Calculations with HSE06 in VASP 6.6.1 are used to find, among 10 films with (001) faces, a crystal whose electron affinity equals 3.80 eV to within 0.10 eV. Only one candidate is calculated at a time. The crystal structures were relaxed beforehand with PBEsol.

The band gap of each candidate, known from earlier calculations, is listed in the following table.

```
candidate     crystal structure                     film  band gap (eV)
InAgCl2(001)                  –   9 Å, Ag at the surface          2.961
NaAsHF5(001)                  –    8 Å, H at the surface          7.517
KNaCl2(001)                   –  12 Å, Na at the surface          5.952
HfO2(001)                P2_1/c                    7.8 Å          5.854
MgO(001)              rock salt                    8.4 Å          4.948
ZrTiO4(001)                P2/c                    7.6 Å          3.973
LiInCl2(001)                  –   9 Å, Li at the surface          3.183
KCl(001)              rock salt                    9.4 Å          6.190
TiGeO4(001)              I4_1/a                    5.1 Å          4.478
TiO2(001)                     –    7 Å, O at the surface          2.941
```

The choice of the next candidate was guided by earlier results for films with (001) faces, according to which the electron affinity mostly falls as the band gap rises. The search is started with KNaCl2(001), which gives 1.79 eV. As the value falls short of the target, a candidate with a smaller band gap is chosen, namely TiO2(001) (2.941 eV), which yields 4.20 eV. The straight line through the latest two results reaches the target near a band gap of 3.441 eV. LiInCl2(001), whose band gap of 3.183 eV is the closest of the remaining candidates, is calculated next and gives 3.14 eV. A crystal with a smaller band gap is required because the result lies below the target. InAgCl2(001), with a band gap of 2.961 eV, is calculated next and gives 3.53 eV. No further candidate was identified. On the basis of the calculated values and the rule applied throughout the search, a band gap between 2.941 eV and 2.961 eV would be required, and no untried crystal lies in this range. The closest value obtained was 3.53 eV, for InAgCl2(001).